**Ag3Sn (Pmmn): the share of Sn replaced by Sb that gives a chosen density**

The density of Ag3Sn (Pmmn) is to be brought to 9.571 g/cm³, within 0.010 g/cm³, by choosing the share of Sn replaced by Sb. The calculations use VASP 6.6.1 with r2SCAN. Calculations can be done at 0, 25, 50, 75 and 100 % and at no other setting.

The first value, obtained at 100 %, is 9.506 g/cm³. A value that is too low at the outermost setting leaves a single direction open. The search therefore continues with 75 % and obtains 9.570 g/cm³. With this value the target of 9.571 g/cm³ is met, and no further run is needed.